I looked for the biaxial strain in the (100) plane that gives WSiGe (I4mm) a Fermi velocity of 4.77 ×10⁵ m/s, allowing 0.02 ×10⁵ m/s either way. The calculations use PBE in FLEUR. Before these calculations I relaxed the structures with PBEsol. The available runs cover 0, +0.75, +1.5 and +2.25 % and nothing in between.

My first calculation is at 0 %. It gives 4.95 ×10⁵ m/s.

My first run used a setting at one end of the available range, and the value came out too high. That left only the settings on one side. I ran +1.5 % next, and it gave 4.68 ×10⁵ m/s.

By a linear estimate from the last two runs, the target lies near +1.00 %. I run the closest available setting, +0.75 %, and get 4.78 ×10⁵ m/s.

That is close enough, so no further runs were needed.